At which biaxial strain in the (0001) plane does the mean nearest-neighbour distance of ZrVSe2S2 (P-3m1) reach 2.534 Å, within 0.001 Å? We answer this with rev-vdW-DF2 calculations in VASP 6.6.1. Runs can be performed at -2, -1, 0, +1 and +2 %, but not at any intermediate setting.

We start at +2 %, which gives 2.549 Å.
The value we have is too high, and stretching a crystal usually moves its atoms apart. This places the next run at 0 %, which returns 2.534 Å.
The result falls within the tolerance, and no further runs are needed.